The task is to find, among 8 single layers that contain selenium, one with a density of states near the Fermi level of 0.6 states/eV per atom, give or take 0.1 states/eV per atom. Candidates are calculated one by one with AM05 in SIESTA. For each candidate, the mean nearest-neighbour distance has already been calculated. Those values are as follows.

<table>
<tr><th>candidate</th><th>mean nearest-neighbour distance (Å)</th></tr>
<tr><td>HfMoTe2Se2</td><td>2.6431</td></tr>
<tr><td>HfTiTe2Se2</td><td>2.6533</td></tr>
<tr><td>ZrSnSe4</td><td>2.7080</td></tr>
<tr><td>TaSnSe4</td><td>2.6191</td></tr>
<tr><td>HfNbTe2Se2</td><td>2.6850</td></tr>
<tr><td>NbSe2</td><td>2.6083</td></tr>
<tr><td>TaSe2</td><td>2.6045</td></tr>
<tr><td>HfSnTe2Se2</td><td>2.7396</td></tr>
</table>

Among single layers that contain selenium, a larger mean nearest-neighbour distance has usually gone together with a lower density of states near the Fermi level. That pattern steers the search.

We start with TaSe2, which gives 0.8 states/eV per atom.

To bring the value down, the next choice has a larger mean nearest-neighbour distance: HfMoTe2Se2, at 2.6431 Å, giving 0.6 states/eV per atom.

This is the crystal being sought, so the search ends here.